## Choosing the strain along [1-100] under uniaxial stress that gives Al2GaAs3 (P3m1) its target uniaxial stress

Find the strain along [1-100] under uniaxial stress that brings the uniaxial stress of Al2GaAs3 (P3m1) to 0.95 GPa within 0.20 GPa. Calculations use LDA in CP2K. Restrict the search to -1.6, -0.8, +0.8 and +1.6 %, since these are the only settings at which runs can be carried out.

A first calculation at -1.6 % yields -1.85 GPa. The current result is too low. Given that more stretching needs more tensile stress, -0.8 % is the sensible next choice, and it yields -0.92 GPa. A straight line through the two latest results meets the target near +0.81 %, so the next run is at +0.8 %: 0.92 GPa. This is within the tolerance of the target, so the search ends here.